# Selection of a crystal with a target maximum zone-centre phonon frequency without LO shift from crystals of space group P4/nmm

Among 16 crystals of space group P4/nmm, the one with a maximum zone-centre phonon frequency without LO shift of 160.2 cm⁻¹, within 10.0 cm⁻¹, was sought. The maximum zone-centre phonon frequency without LO shift was calculated for one candidate at a time with rVV10 in the unnamed code.

The following table gives the volume per atom of the candidates, taken from earlier calculations.

```
candidate  volume per atom (Å³)
BaSnBr4                    33.1
CdPbPF                     20.9
ZnGeSn2O4                  16.3
AgPbSeBr                   37.6
GeSnBr4                    38.2
MgSnS2                     26.8
Cd2SeS                     22.6
PbSe                       29.7
Pb2SeS                     28.9
FeS                        16.4
SnO                        18.7
FeTe                       22.3
GeSnO2                     16.8
SnPbBr4                    31.2
SnPbCl4                    26.8
CdSnBr4                    33.3
```

For crystals of space group P4/nmm, earlier results indicate that the maximum zone-centre phonon frequency without LO shift is mostly lower where the volume per atom is larger. This was taken into account when the candidates were chosen.

1. A value of 242.6 cm⁻¹ was obtained for the first candidate, SnPbCl4.
2. Too high a result led to the choice of a crystal with a larger volume per atom, namely SnPbBr4 (31.2 Å³), which yielded 158.3 cm⁻¹.

This crystal is thus the one that was looked for, and no further candidates were calculated.